### What share of Si replaced by Ge gives Zr4Pd3PtSi4 (Pm) the formation energy we are after

The question is simple: for which share of Si replaced by Ge does the formation energy of Zr4Pd3PtSi4 (Pm) come to -0.9608 eV/atom, within a margin of 0.0060 eV/atom? Calculations with PBE in VASP 6.6.1 supply the answer. The choice is limited, as the calculations can be carried out only at 0, 25, 50, 75 and 100 %.

We begin at 50 %, which yields -0.9981 eV/atom.

The result lies below the target. To learn which way to move, we need a second point, so the next run is at 25 %. It comes out at -1.0207 eV/atom.

A straight line through the last two runs reaches the target at about 91 %. The nearest available setting is 100 %, which gives -0.9304 eV/atom.

If the last two results are joined by a straight line, the target lies at about 75 %. The nearest setting available, 75 %, gives -0.9619 eV/atom.

The result is within the tolerance, so the search finishes after four runs.